# Which of the crystals that contain cobalt meets the density of states near the Fermi level requirement

We search 12 crystals that contain cobalt for a density of states near the Fermi level of 1.049 states/eV per atom within 0.030 states/eV per atom, running PBE in Quantum ESPRESSO 7.5 on one candidate after another. These calculations use structures previously relaxed with PBEsol. The mean atomic mass is known beforehand for each candidate:

```
candidate,structure,mean atomic mass (u)
TiAl2Co3,P-3m1,46
TiAlCoRh,Pmmm,59
CoIr,P3m1,126
AlCo2CuO4,C2/m,34
CoAg,P3m1,83
Cs2CoAgF6,Fm-3m,55
Y2Co2S3O3,P-4m2,44
VCoAs2,Pmn2_1,65
Co2IrSi6,P-3m1,53
TiCo3Ru3Mo,P-4m2,78
MnCo2Si,Heusler,50
Al3Co,R-3m,35
```

The choice draws on earlier results for crystals that contain cobalt: where the mean atomic mass is higher, the density of states near the Fermi level is mostly higher as well.

1. The search begins with MnCo2Si. Its density of states near the Fermi level comes out at 0.292 states/eV per atom.
2. That is too low, so the next candidate has a higher mean atomic mass: CoIr, at 126 u. It gives 1.055 states/eV per atom.

This crystal meets the target of 1.049 states/eV per atom, so the search ends after two runs.